A density of 5.6 g/cm³, within 0.2 g/cm³, is the target for a search among 11 crystals of space group Pmmm. Each candidate is calculated in turn with MACE-MPA-0 in MACE. For every candidate, the mean atomic mass is available in advance, as listed here.

```
candidate,mean atomic mass (u)
NbAlB4,27.2
VAlB4,20.2
SiGe3O8,31.2
SiGeSnPbO8,46.2
SiGeO4,27.5
Hf3Al5,83.8
CuPd2Sn,98.8
NiIr3Si8,71.7
ReW6Mo,173.2
TaAlB4,41.9
NbCoCuAg,80.8
```

A trend is known from earlier results for crystals of space group Pmmm: a higher mean atomic mass mostly goes with a higher density. It is applied here to guide the choice.

1. The search starts with ReW6Mo, which gives 17.9 g/cm³.
2. With the result too high, NbAlB4 is calculated next, as its mean atomic mass of 27.2 u is lower. The value obtained is 5.1 g/cm³.
3. A straight line through the last two results puts the target at a mean atomic mass of about 32.9 u. Of the remaining candidates, SiGe3O8 comes nearest (31.2 u) and gives 5.6 g/cm³.

The crystal sought is thereby found, and no further candidates are examined.